**Which biaxial strain in the (001) plane gives Ge2SiN4 (P2_1/m) the wanted mean nearest-neighbour distance**

The question was at which biaxial strain in the (001) plane the mean nearest-neighbour distance of Ge2SiN4 (P2_1/m) reached 1.7791 Å, within 0.0009 Å. We answered it with PBEsol calculations in VASP. The answer had to come from runs at -1.5, -0.75, 0, +0.75 and +1.5 %. Those were the only settings allowed.

The first run was at +1.5 %. It gave 1.7862 Å. Stretching a crystal usually moves its atoms apart. The value so far was too high, so this fixed the side to search. We ran +0.75 % and obtained 1.7819 Å. Fitting a straight line to the last two points gave about +0.26 %. At 0 %, the nearest available setting, the value was 1.7772 Å. We stopped here. The neighbours 0 % and +0.75 % gave results on either side of the target of 1.7791 Å, but both fell outside the tolerance. The closer was 0 %, at 1.7772 Å. Interpolating linearly between them gave roughly +0.30 %.